Which of 12 crystals of space group P3m1 has a density of states near the Fermi level of 0.42 states/eV per atom, within 0.01 states/eV per atom? The density of states near the Fermi level is calculated for one candidate at a time with LDA (VWN) in FLEUR MaX-R8.1. With rev-vdW-DF2, the crystal structures had been relaxed prior to the calculations reported here. Known values of mean atomic mass for all candidates:

```
candidate   mean atomic mass (u)
Re2Te3Se                     139
TiSeS                         53
TaPtSnS6                      76
ZrCuGe2O5                     42
SnTeSe                       108
TaWTe2Se2                    130
Si3GeSnC3                     39
Ge2SeS3                       53
HfC                           95
Si2Ge2SnC                     55
TaPtTe2Se2                   132
NbWTeSe3                     107
```

For crystals of space group P3m1, earlier results point to a trend: a higher mean atomic mass mostly comes with a higher density of states near the Fermi level. The choice of candidates follows it.

The search begins with Si3GeSnC3, which gives 0.22 states/eV per atom. This is too low, so a crystal with a higher mean atomic mass comes next: TaPtSnS6, whose mean atomic mass is 76 u. It gives 0.24 states/eV per atom. The next candidate, SnTeSe, has a higher mean atomic mass (108 u), as the last result was too low. It gives 0.56 states/eV per atom. The last two results, joined by a straight line, point to a mean atomic mass of about 94 u. Taking HfC (95 u), the closest remaining, gives 0.34 states/eV per atom. A straight line through the last two results puts the target at a mean atomic mass of about 100 u. Of the candidates left, NbWTeSe3 comes nearest (107 u), and it gives 0.51 states/eV per atom. In total, five runs were made. The results of those runs and the rule used to choose candidates suggest that the wanted crystal should have a mean atomic mass from 95 u to 107 u. No candidate left untried lies in that range. The closest result was 0.34 states/eV per atom, for HfC.